Finding the share of Ca replaced by La that gives Ca (fcc) the wanted lattice parameter a

Calculations with VASP 6.6.1 at the PBE level are employed to determine the share of Ca replaced by La at which the lattice parameter a of Ca (fcc) equals 5.498 Å within 0.010 Å. It should be kept in mind that the available settings are limited to 0, 25, 75 and 100 %.

The first run, at 100 %, gives 5.293 Å. A value that is too low at the very end of the range leaves only the settings on one side to be tried, and the search accordingly moved to 75 %, where the result was 5.334 Å.

The last step did not go far enough, so the search advances to 25 %, obtaining 5.492 Å. Since this meets the target of 5.498 Å within the tolerance, the search ended here, having required three runs in all.